Which of 14 crystals that contain indium has a band gap of 1.2 eV, to within 0.1 eV? To answer this, the band gap is calculated candidate by candidate with r2SCAN, using the unnamed code.

The starting point is the mean nearest-neighbour distance of the candidates, taken from earlier calculations and given in the following table.

```
candidate    structure  mean nearest-neighbour distance (Å)
GaInCu2Se4         I-4                                2.441
In2S3            P-3m1                                2.580
AlIn2P2N          P3m1                                2.312
ThInIr           P-62m                                2.903
AlInCu2SeS3         P1                                2.322
La2ScInO6          R-3                                2.148
YSc4InN6            Pm                                2.248
ZrIn3N4          Pm-3m                                2.342
Ga4In3P7           R3m                                2.399
YGaIn2N4        I4/mmm                                2.162
In5SbAsP3          R3m                                2.598
AlGaIn4As6          Cm                                2.518
Al2Ga3InN6        P3m1                                1.933
In4Cu7Au          P2/m                                2.643
```

Among crystals that contain indium, a larger mean nearest-neighbour distance has in earlier results mostly gone together with a smaller band gap. The search uses this to decide which candidate to try.

The first candidate is Al2Ga3InN6, for which the band gap comes out as 1.5 eV. Since the result lies above the target, we turn to a crystal with a larger mean nearest-neighbour distance, namely La2ScInO6 at 2.148 Å. It gives 4.9 eV. With La2ScInO6 the value moved in the wrong direction, so the mean nearest-neighbour distance alone does not decide the result. Nevertheless, the search is continued. Because the last result is too high, we move to ThInIr, whose mean nearest-neighbour distance of 2.903 Å is larger. The calculation yields 0.0 eV. By a straight line through the last two results, the target lies near a mean nearest-neighbour distance of 2.718 Å. In4Cu7Au comes closest among the rest (2.643 Å) and gives 0.0 eV. Because the last result is too low, we move to Ga4In3P7, whose mean nearest-neighbour distance of 2.399 Å is smaller. The calculation yields 1.2 eV. With this value inside the tolerance, the crystal sought has been found, and the search ends after five runs.